Which of 11 crystals of space group P-6m2 that contain bismuth has a maximum zone-centre phonon frequency without LO shift of 146 cm⁻¹, within 8 cm⁻¹? Calculations with PET-OMat-S in UPET 0.3.1 are run for one candidate at a time.

The mean nearest-neighbour distance of every candidate is known from earlier calculations. The following table collects these values.

```
candidate   mean nearest-neighbour distance (Å)
K3Na3Bi2                                  3.443
Nd2GaAu2Bi                                2.916
K3Li3Bi2                                  3.253
Cd2BiBr                                   3.103
Li6BiN                                    2.264
Mn6GaBi                                   2.546
K3In3Bi2                                  3.368
Cu2SnBi                                   2.643
K3Ag3Bi2                                  3.116
Mn6SnBi                                   2.454
Cu2BiBr                                   2.762
```

In crystals of space group P-6m2 that contain bismuth, the maximum zone-centre phonon frequency without LO shift and the mean nearest-neighbour distance have mostly varied in opposite directions in earlier results. The search relies on this tendency when choosing candidates.

The search starts with Li6BiN, which gives 552 cm⁻¹. Since the result is too high, a candidate with a larger mean nearest-neighbour distance is chosen. K3Na3Bi2 has a mean nearest-neighbour distance of 3.443 Å and gives 145 cm⁻¹. With this result the sought crystal is found. The search is complete.